This search looks for a crystal among 15 crystals of space group Im-3m whose longitudinal speed of sound comes to 5.625 km/s, to within 0.100 km/s. Each is calculated in turn with PBEsol in VASP. Volume per atom of the candidates, from earlier calculations:

| candidate | volume per atom (Å³) |
|---|---|
| Ga4CoIr3 | 13.344 |
| Sc4AgRh3 | 16.904 |
| Al4NiOs3 | 13.114 |
| Sc4CuRu3 | 16.007 |
| ScTi3Ru4 | 14.510 |
| Nb7Au | 17.253 |
| RuOs3Si4 | 12.605 |
| LiSc3Pd4 | 16.502 |
| Sc4Ag3Rh | 18.469 |
| AlRu4Si3 | 12.415 |
| Y4CdHg3 | 24.726 |
| ZnAl3Rh4 | 13.108 |
| Al4Co3Ru | 11.803 |
| Al4Ni3Os | 12.260 |
| ScAl3Ir4 | 14.041 |

Earlier results on crystals of space group Im-3m show a trend: where volume per atom is larger, longitudinal speed of sound is mostly lower. Candidates are chosen with this in mind.

1. Starting point Al4Co3Ru, result 7.452 km/s.
2. Result too high. Next candidate Nb7Au, volume per atom 17.253 Å³, larger than before. Result 5.358 km/s.
3. The last two points, joined by a straight line, reach the target at volume per atom ≈ 16.558 Å³. Next LiSc3Pd4 (16.502 Å³): 4.587 km/s.
4. LiSc3Pd4 breaks the rule of thumb. Other factors besides volume per atom matter here. Result too low. Next candidate Al4NiOs3, volume per atom 13.114 Å³, smaller than before. Result 5.649 km/s.

This crystal meets the target within tolerance. The search stops here.